This search goes through 14 crystals that contain lead to find a mean nearest-neighbour distance of 2.143 Å, within 0.040 Å. We calculate the mean nearest-neighbour distance with PET-OMat-S in UPET 0.3.1 for one crystal at a time.

The following table shows the mean atomic mass, known in advance for every candidate.

```
candidate           structure  mean atomic mass (u)
ZrTiPb2O6                P4mm                  64.9
HgPb3S4                  R-3m                 118.8
HfPbO3                   P4mm                  86.7
SrSn2PbSe6             P4/mmm                 100.6
MgZnCdPbTe4                Cm                 115.0
Cd6PbS7                   R3m                  79.0
Cd7Pb                  P4/mmm                 124.3
CoWPb2O6                Fm-3m                  75.3
Pb6SeS5                  C2/m                 123.5
PbSbO3       cubic perovskite                  75.4
SnPb2SeS2                Imm2                 112.7
Pb3TeSeS                 P3m1                 143.4
Sc5Pb3               P6_3/mcm                 105.8
Pb8Te4SeS3               R-3m                 146.4
```

Earlier results for crystals that contain lead show that those with a higher mean atomic mass mostly have a larger mean nearest-neighbour distance, and this guides the choice of the next candidate.

1. We begin with Pb8Te4SeS3 and obtain 3.108 Å.
2. Too high, so we pick a crystal with a lower mean atomic mass, namely HfPbO3 at 86.7 u. It yields 2.153 Å.

So the search ends here, with the crystal it looks for.